For NbSeS (single layer), runs with PBE in VASP search for the biaxial strain in its plane that brings the maximum zone-centre phonon frequency without LO shift to 363.65 cm⁻¹, within 1.00 cm⁻¹. Sampling is restricted to -0.75, 0, +0.75 and +1.5 %, with nothing in between.

The search begins at 0 %, with a result of 361.08 cm⁻¹. Since the value is too low and a single run cannot tell the direction, +0.75 % is tried next, giving 355.29 cm⁻¹. Since the last step moved away from the target, the next run is at -0.75 % on the other side, giving 366.83 cm⁻¹. The search ends without a match. Results for -0.75 % and 0 %, which are neighbours among the available settings, lie on either side of 363.65 cm⁻¹, yet both fall outside the tolerance. The nearer one is 0 %, with 361.08 cm⁻¹. Linear interpolation puts the target at roughly -0.34 %.